## Finding the biaxial strain in its plane at which NbWSe2S2 (single layer) reaches a target density of states near the Fermi level

We want a density of states near the Fermi level of 0.66 states/eV per atom for NbWSe2S2 (single layer), within 0.01 states/eV per atom. The setting to change is the biaxial strain in its plane. All runs are LDA calculations in GPAW 26.7.0. We did not relax the structures again. They had been relaxed with PBEsol before. Only a fixed set of settings can be used. These are -0.75, 0, +0.75 and +1.5 %.

The first run, at +0.75 %, gives 0.58 states/eV per atom. The result is too low, and one run cannot tell us which way to move. At -0.75 % we get 0.66 states/eV per atom. The result at -0.75 %, 0.66 states/eV per atom, lies within the tolerance. We stop after two runs.